For ZnAl2O4 (spinel), we want the biaxial strain in the (001) plane that gives a volume per atom of 9.632 Å³ within 0.020 Å³. Calculations with r2SCAN in VASP 6.6.1 settle this. Only the settings -2.4, -1.2, 0, +1.2 and +2.4 % are available for runs.

The first run, at 0 %, gives 9.422 Å³.

The value so far is too low. Since stretching a crystal usually gives it more volume, the next run uses +2.4 %, which gives 9.625 Å³.

The result lies within the tolerance, and the search is done after two runs.